We have 10 crystals of four elements and want one whose volume per atom is 12.014 Å³, give or take 0.500 Å³. The volume per atom is calculated with PBE in VASP 6.6.1, one candidate at a time. Below is the mean atomic mass for every candidate, known before the search starts.

\begin{tabular}{lr}
\hline
candidate & mean atomic mass (u) \\
\hline
GaInAsP (Pc) & 72.61 \\
Sm4Ga8Co3Hg8 (P4/mmm) & 127.86 \\
EuLu3Cd2Hg2 (P-4m2) & 162.86 \\
Cd2SiSnO6 (R3) & 46.76 \\
HfW2MoN4 (P3m1) & 87.27 \\
La2MnAl6Au (P4mm) & 69.16 \\
AlAuPt10P2 (Pmmm) & 159.76 \\
MgGaInO4 (Imma) & 38.98 \\
TmAg2B2C (I4/mmm) & 69.72 \\
Si4GeSn2C5 (Pm) & 40.20 \\
\hline
\end{tabular}

For crystals of four elements, past results suggest that a larger volume per atom usually comes with a higher mean atomic mass. We pick candidates with that in mind. Starting with TmAg2B2C, we get a volume per atom of 14.034 Å³. The result is above the target, so the next pick has a lower mean atomic mass. That is Si4GeSn2C5, with 40.20 u, and it gives 13.865 Å³. That is too high, so we moved to a crystal with a lower mean atomic mass: MgGaInO4, at 38.98 u. It gives 12.031 Å³. This crystal meets the target of 12.014 Å³, which completes the search.